The task is to find the biaxial strain in the (001) plane at which ZrHfO4 (P-4m2) has a volume per atom of 11.269 Å³, to within 0.030 Å³. Each run uses PBE in CP2K. Runs can only be done at -1.6, -0.8, 0, +0.8 and +1.6 %. Nothing in between is available.

Starting at +0.8 %, the calculation returns 11.436 Å³.

We know that stretching a crystal usually gives it more volume. With the value so far too high, the next setting to try is -0.8 %. It gives 11.149 Å³.

Joining the last two results by a straight line gives about -0.13 % for the target. At 0 %, the nearest setting, the result is 11.289 Å³.

This lies within the tolerance, and the search ends.